# Searching films with (11-20) faces for a wanted surface energy

In this part we want to find which of 10 films with (11-20) faces has a surface energy of 0.64 J/m², within 0.04 J/m². The surface energy is calculated for one candidate at a time with PET-OMat-S+D3(BJ) in UPET 0.3.1. From earlier calculations we already know the mean nearest-neighbour distance for every candidate. These values are shown here:

| candidate | crystal structure | film | mean nearest-neighbour distance (Å) |
|---|---|---|---|
| In4SbAs3(11-20) | P3m1 | 11.1 Å | 2.6678 |
| ZnGeN2(11-20) | R3m | 9.7 Å | 1.8587 |
| Cd2HgTe2Se(11-20) | P3m1 | 9.0 Å | 2.7070 |
| InSb(11-20) | wurtzite | 9.4 Å | 2.8374 |
| BaSrO2(11-20) | R-3m | 7.6 Å | 2.4199 |
| NaSbTe2(11-20) | R-3m | 10.9 Å | 2.9948 |
| Al2Ga2InSb5(11-20) | R3m | 4.4 Å | 2.6560 |
| AlGa2In2P5(11-20) | R3m | 4.0 Å | 2.3711 |
| Al2InN3(11-20) | P3m1 | 9.8 Å | 1.8960 |
| Ga3SbAs2(11-20) | P3m1 | 8.4 Å | 2.4896 |

Among films with (11-20) faces, earlier results show that a lower surface energy is mostly found where the mean nearest-neighbour distance is larger. This guided our choice.

1. First we calculated Cd2HgTe2Se(11-20): 0.31 J/m².
2. Since this is too low, the next candidate should have a smaller mean nearest-neighbour distance. We chose Ga3SbAs2(11-20) (2.4896 Å) and got 0.69 J/m².
3. The value is above the target, so we picked Al2Ga2InSb5(11-20), which has a larger mean nearest-neighbour distance (2.6560 Å). Its result is 0.57 J/m².

We made three runs in total and did not find the crystal we were after. From what we have seen so far, and following the rule that guided the search, its mean nearest-neighbour distance should be somewhere between 2.4896 Å and 2.6560 Å. Unfortunately, no candidate we have not tried yet lies between those two values. The best we managed was 0.69 J/m², for Ga3SbAs2(11-20).